We want to find the biaxial strain in the (001) plane at which BaSe (rock salt) has a volume per atom of 36.302 Å³, to within 0.070 Å³, using PBE+D3(BJ) calculations in CP2K. Calculations are available only at the following settings: -0.75, 0, +0.75 and +1.5 %.

The search opens with a run at −0.75 %, which gives 35.354 Å³. With the result too low, we can rely on a simple physical fact: stretching a crystal usually gives it more volume. The setting that this suggests next is +0.75 %, and it gives 36.289 Å³. This is close enough to 36.302 Å³ to end the search, which took two runs in total.